# Biaxial strain in the (001) plane and the band gap of Zr3HfO8 (Pmm2)

Calculations with PBEsol in Quantum ESPRESSO 7.5 are used to find the biaxial strain in the (001) plane at which Zr3HfO8 (Pmm2) attains a band gap of 4.218 eV, to within 0.007 eV. Runs can be carried out at -3, -2, -1 and 0 %, and at no other setting.

A first calculation at 0 % yields 4.118 eV.

The value from the first run, made at the end of the available range, is too low. The search accordingly moves to the settings that remain on one side, beginning with −2 %, which gives 4.219 eV.

This value lies within the tolerance of the target, so the search stops here.